A target effective hole mass among crystals that contain aluminium

The question is which of 16 crystals that contain aluminium has an effective hole mass of 2.04 mₑ, within 0.07 mₑ. The effective hole mass is calculated with r2SCAN+rVV10 in VASP, one candidate at a time. For reference, the table gives the minimum direct gap of all candidates. The numbers are from earlier calculations.

```json
[
  {"candidate": "Al2B4As3N3 (Amm2)", "minimum direct gap (eV)": 1.29},
  {"candidate": "Al2SeS (R3m)", "minimum direct gap (eV)": 2.82},
  {"candidate": "Rb2Al2Sb2O7 (P-3m1)", "minimum direct gap (eV)": 3.99},
  {"candidate": "Al3Sb2As (P3m1)", "minimum direct gap (eV)": 0.82},
  {"candidate": "Y6ScAlN8 (P2/m)", "minimum direct gap (eV)": 0.59},
  {"candidate": "Al2GaSb3 (Imm2)", "minimum direct gap (eV)": 1.39},
  {"candidate": "AlGeTe3 (P-31m)", "minimum direct gap (eV)": 1.47},
  {"candidate": "AlB2SbN2 (Cm)", "minimum direct gap (eV)": 1.43},
  {"candidate": "Al2GaP2N (P3m1)", "minimum direct gap (eV)": 0.52},
  {"candidate": "LaLuAl2O6 (P-3m1)", "minimum direct gap (eV)": 4.33},
  {"candidate": "AlSb (zinc blende)", "minimum direct gap (eV)": 2.06},
  {"candidate": "AlBiO3 (R3c)", "minimum direct gap (eV)": 3.40},
  {"candidate": "YScAlN3 (P3m1)", "minimum direct gap (eV)": 1.91},
  {"candidate": "Al2SeS (P-6m2)", "minimum direct gap (eV)": 2.68},
  {"candidate": "Na2AlGaS4 (I-4)", "minimum direct gap (eV)": 3.78},
  {"candidate": "AlGa5N6 (R3)", "minimum direct gap (eV)": 2.72}
]
```

Among crystals that contain aluminium, a larger minimum direct gap usually goes with a larger effective hole mass. The search uses this to pick the next candidate.

First, Al2GaP2N is calculated. It gives 0.32 mₑ.

The value is too low. The next crystal, AlGa5N6, has a larger minimum direct gap of 2.72 eV. The result is 0.49 mₑ.

The last result is too low. A larger minimum direct gap should help, so LaLuAl2O6 (4.33 eV) is calculated. It gives 2.02 mₑ.

This crystal reaches 2.04 mₑ within the tolerance. The search stops here.